Finding the biaxial strain in the (001) plane that gives Si8Ge7C (C2) the wanted volume per atom

The question was which biaxial strain in the (001) plane brings the volume per atom of Si8Ge7C (C2) to 19.72 Å³, give or take 0.03 Å³. I answered it with PET-MAD-S 1.6 runs in UPET. We can only run it at -0.75, 0, +0.75 and +1.5 %.

First I tried 0 %. The result was 19.54 Å³. The value so far is too low. We know that stretching a crystal usually gives it more volume. So I tried +1.5 % next. It gives 19.94 Å³.

A straight line through the last two runs reaches the target at about +0.67 %. The nearest available setting is +0.75 %. It gave 19.73 Å³. This lies within the tolerance of the target. The search took three runs.